The aim is to find the biaxial strain in the (0001) plane at which the volume per atom of NiAs (NiAs type) reaches 14.376 Å³, within 0.010 Å³. Calculations with CHGNet 0.3.0 in the chgnet package answer this. Only the settings 0, +0.75, +1.5 and +2.25 % were available for the runs.

The starting point is +1.5 %. It gives 14.534 Å³.

The value obtained so far is too high. Since stretching a crystal usually gives it more volume, the search moves to 0 %. This run gives 14.370 Å³.

This value meets the target of 14.376 Å³ within the tolerance. The search is complete.